We want the biaxial strain in the (001) plane at which Ta2O5 (Cmmm) has a minimum direct gap of 2.62 eV, give or take 0.01 eV. I used PBEsol in VASP to find it. At the moment the only settings I can compute are -3.6, -2.4, -1.2 and 0 %.

Starting at −1.2 %, I got 2.70 eV. That is too high. One run doesn't show which way to go, so I made a second one at 0 %. It gives 2.73 eV. The linear estimate from the last two runs is about −4.4 %. I used −3.6 %, the closest setting, and got 2.62 eV. That result meets the target within the tolerance. No further runs are needed.

Here are all the runs, in the order I made them.

```
strain (%),minimum direct gap (eV)
-1.2,2.70
0,2.73
-3.6,2.62
```